The search concerns ZnFeAsCl (Cm) and asks which biaxial strain in the (001) plane brings its maximum atomic spin moment to 2.96 μB, within 0.01 μB. The answer is obtained from PBE+D3(BJ) calculations in GPAW 26.7.0. Calculations are available only at -2.4, -1.2, 0, +1.2 and +2.4 %.

Starting at 0 %, the calculation gives 3.03 μB. The value is higher than the target. To establish which way to proceed, a second calculation is performed at +2.4 %, which yields 3.07 μB. As the last step increased the deviation from the target, the direction is reversed. The calculation at −1.2 % yields 2.99 μB. The last two results, joined by a straight line, point to about −2.6 %. The nearest available setting is used, at −2.4 %, and gives 2.96 μB. This lies within the tolerance, and no further runs are required.